This section finds the biaxial strain in the (0001) plane that gives SnS2 (P6_3mc) a mean nearest-neighbour distance of 2.5844 Å. The tolerance is 0.0007 Å. CHGNet 0.3.0+D3(BJ) calculations in the chgnet package are used. Calculations can be done at -1.6, -0.8, 0, +0.8 and +1.6 % only.

First run: 0 %, giving 2.5815 Å. So far the value is too low. We know that stretching a crystal usually moves its atoms apart. The search therefore moves to +1.6 % and obtains 2.5887 Å.

A linear estimate from the last two runs puts the target near +0.64 %. We run at +0.8 %, the closest setting, and get 2.5848 Å. This lies within the tolerance. The search stops here, after three runs.